## A crystal with the wanted minimum direct gap among crystals of two elements

Using VASP 6.6.1 with G0W0@PBE, candidates among 9 crystals of two elements are calculated one by one until one has a minimum direct gap of 1.3 eV, within 0.2 eV. Relaxation of the structures was done separately, with rVV10, before the runs listed here.

Candidates with their known mean atomic mass:

```
candidate  structure  mean atomic mass (u)
BN          wurtzite                    12
PbCl2         P6_3mc                    93
PbBr2         P6_3mc                   122
SnS             Pnma                    75
MoTe2            R3m                   117
BN              Fmm2                    12
PbI2            R-3m                   154
AlN         P6_3/mmc                    20
PbI2          P6_3mc                   154
```

Among crystals of two elements, a higher mean atomic mass mostly goes with a smaller minimum direct gap, according to earlier results. The choice follows this.

Run 1 is BN (Fmm2). Result: 6.2 eV. The result is above target. Next comes MoTe2, whose mean atomic mass is higher at 117 u, and it gives 1.3 eV. That matches. Search done after two runs.